Which of the 16 crystals of 5 elements has a volume per atom of 26.558 Å³, within 0.600 Å³? To answer this, candidates were calculated one after another with PBEsol in the unnamed plane-wave code. For each candidate the mean atomic mass is already available, and the values are listed below.

| candidate | mean atomic mass (u) |
|---|---|
| Ni2Pd2Ir4Si5Ge3 (Pm) | 91 |
| AlGa5As3PN2 (Pm) | 55 |
| KEuHfMoO6 (F-43m) | 56 |
| BaSrTiNbO6 (P4/nmm) | 46 |
| LuScSiGeO7 (P1) | 39 |
| AlGaIn2SbAs3 (Pm) | 84 |
| Al4GaInAs2P4 (C2) | 47 |
| Ba2MnCu2Se2O2 (I4/mmm) | 72 |
| TiVMnFeO6 (R3) | 31 |
| ZnAg2SnSe3S (Cm) | 84 |
| Co3Ni3Sn4Te2S2 (Cm) | 82 |
| CdCu2SiSe2S2 (Fmm2) | 61 |
| BeCu2GeTe2Se2 (C2) | 78 |
| AlGaNi2Cu2Ru2 (P4mm) | 68 |
| Ga4In4BiSb3As4 (R3m) | 101 |
| BaSrIClF2 (Pm) | 71 |

Earlier data for crystals of 5 elements suggest that the mean atomic mass and the volume per atom vary together: where the mean atomic mass is higher, the volume per atom is mostly larger as well. The choice of candidates followed this pattern.

AlGa5As3PN2 was calculated first, with a volume per atom of 18.014 Å³. To raise the value, a candidate with a higher mean atomic mass was selected. AlGaIn2SbAs3, with 84 u, gave 26.751 Å³. This crystal thus satisfies the target of 26.558 Å³ and concludes the search.